Problem: which of 14 crystals of space group Pm has a longitudinal speed of sound of 9.019 km/s, within 0.200 km/s? I calculate the longitudinal speed of sound with MACE-MPA-0 in MACE, one candidate at a time.

I start from the mean nearest-neighbour distances found in earlier calculations, listed here for each candidate.

| candidate | mean nearest-neighbour distance (Å) |
|---|---|
| Co2NiPdGe4 | 2.377 |
| ZrSi2GeO8 | 1.849 |
| Ti2Mo2CN | 2.088 |
| K2Y2SO3 | 2.484 |
| NiPtSiGe | 2.377 |
| YAl2GaN4 | 1.944 |
| Ni3IrSi4 | 2.319 |
| Mn3Cu2AuSn2 | 2.695 |
| Si2GeSnO8 | 1.854 |
| Ti3TaNbRu5 | 2.670 |
| Pd5Pt3Ge8 | 2.517 |
| Mg4TeS3 | 2.517 |
| BiSb2As5Te6 | 2.854 |
| CoPd6PtSi8 | 2.409 |

I choose using a trend from earlier results for crystals of space group Pm: where the mean nearest-neighbour distance is larger, the longitudinal speed of sound is mostly lower. I start with Pd5Pt3Ge8, whose longitudinal speed of sound comes out as 4.110 km/s. The result is below the target. Next I try Si2GeSnO8, whose mean nearest-neighbour distance is smaller (1.854 Å), and obtain 8.735 km/s. Since that falls short, I pick ZrSi2GeO8, with the smaller mean nearest-neighbour distance of 1.849 Å. Its result is 9.098 km/s. This crystal is the answer, and I need no further candidates.